We search 11 crystals that contain oxygen for a Young's modulus of 98.20 GPa within 5.00 GPa, computing one candidate at a time with PET-OMat-S in UPET 0.3.1. We start from known values. The next table gives the volume per atom of each candidate from earlier work.

```
candidate   structure  volume per atom (Å³)
AlRu2O4        spinel                 10.74
BaTiFe2O6          R3                 12.33
BaCaMo2O8         I-4                 15.47
VGaO4            C2/m                 11.88
CdCu4O5            Cm                 12.34
Sr2MnHgO4      P4/mmm                 17.71
Ba2LaAl3O9      P-3m1                 11.93
AlFeBi2O6          R3                 12.14
Ca2TiRuO6      P4/mmm                 11.82
Li2TaZnO4       P-6m2                 11.38
Cu2PbO3          Cmmm                 14.04
```

Among crystals that contain oxygen, those with a larger volume per atom mostly have a lower Young's modulus in earlier results, and this guides our choice. For Li2TaZnO4, the first candidate, you obtain 140.33 GPa. The value is too high. Next is BaTiFe2O6, whose volume per atom of 12.33 Å³ is larger, and the result is 147.42 GPa. Contrary to the rule, BaTiFe2O6 moves away from the target. So the volume per atom is only part of the picture, and the search goes on. Since the value exceeds the target, Cu2PbO3 comes next, with a larger volume per atom of 14.04 Å³. It gives 99.64 GPa. The value is close enough to 98.20 GPa, so this crystal is the answer.